Finding the strain along [1-100] under uniaxial stress that gives W2TeS3 (P3m1) the wanted mean nearest-neighbour distance

I looked for the strain along [1-100] under uniaxial stress that brings the mean nearest-neighbour distance of W2TeS3 (P3m1) to 2.4398 Å, within 0.0010 Å, using PBE+D3(BJ) in VASP 6.6.1. For reference, the setup only allows runs at -3.6, -2.4, -1.2 and 0 %.

Starting at 0 %, the result is 2.4661 Å.
The value so far is too high. Since stretching a crystal usually moves its atoms apart, the next setting to try is -2.4 %, which gave 2.4486 Å.
A straight line through the last two runs hits the target at about -3.6 %. The nearest setting available is -3.6 %, which gives 2.4402 Å.
That sits within the tolerance of the target, so no further runs are needed. Total: three runs.